Dependence of the volume per atom of Al2PN (P3m1) on the biaxial strain in the (0001) plane

For Al2PN (P3m1), the biaxial strain in the (0001) plane is varied until the calculated volume per atom equals 15.0 Å³ within 0.1 Å³. All runs use r2SCAN in VASP 6.6.1. Calculations are available only at the settings -2, -1, 0, +1 and +2 %.

A first calculation at +2 % gives a value of 15.4 Å³. The value so far is too high. Since stretching a crystal usually gives it more volume, the next run used +1 %, which gave 15.2 Å³. A linear estimate from the last two results places the target near 0.0 %. The closest setting that can be used is 0 %, and it yields 14.9 Å³. The result falls within the tolerance, which ends the search after three runs.